Tuning the transverse strain of AlGa3O6 (R3) by varying the strain along [1-100] under uniaxial stress

To find the strain along [1-100] under uniaxial stress at which AlGa3O6 (R3) has a transverse strain of 0.38 % (within 0.07 %), I ran PBEsol calculations in VASP. Calculations can only be done at -2.4, -1.2, +1.2 and +2.4 %.

At -2.4 %, the first calculation gives 0.73 %.
So far the value is too high. The next setting follows from the fact that a crystal that is stretched in one direction usually shrinks across it, which points to +1.2 %. Its result is -0.35 %.
A linear estimate from the last two points puts the target near -1.2 %. The closest setting that can be run is -1.2 %, and it gives 0.36 %.
With this result inside the tolerance, the search is complete after three runs.

The runs from the description above, listed in the order they were done:

```
strain (%)  transverse strain (%)
-2.4                         0.73
1.2                         -0.35
-1.2                         0.36
```